This part of the report searches 9 crystals that contain tin for one with an effective hole mass of 0.940 mₑ, within 0.030 mₑ, and the effective hole mass of each candidate is calculated in turn with TASK in GPAW. For the structures, I used geometries that had been relaxed earlier with rev-vdW-DF2. For each of the candidates, the minimum direct gap had already been calculated previously, and the values are listed below.

```
candidate    structure  minimum direct gap (eV)
Zn5Sn3TeSe7         Pm                      2.5
SnPbTeSe        Pmn2_1                      1.2
Sn2SeS          P2_1/m                      1.6
Sn2SbS2Br3      Cmc2_1                      1.7
MgSnS2            P4mm                      2.0
GeSnO2          Cmc2_1                      3.2
BaSnO2            P4mm                      1.7
Ge2Sn2TeSe3         Pm                      1.2
Ge5Sn3TeSe7         Pm                      1.2
```

The choice of candidates was guided by earlier results for crystals that contain tin, which show that those with a larger minimum direct gap mostly have a larger effective hole mass as well.

The search begins with Ge2Sn2TeSe3, for which the calculation gives 0.340 mₑ.

The result is too low, which points to a larger minimum direct gap. The next candidate is therefore MgSnS2, with a minimum direct gap of 2.0 eV, and it gives 0.777 mₑ.

A linear estimate from the last two results places the target near a minimum direct gap of 2.3 eV. Among the candidates left, Zn5Sn3TeSe7 is closest at 2.5 eV, and its result is 0.898 mₑ.

This is too low, so the next candidate should have a larger minimum direct gap: GeSnO2, with a minimum direct gap of 3.2 eV, which gives 0.928 mₑ.

This is close enough to the target of 0.940 mₑ, so this crystal is the one that was sought, found after four runs.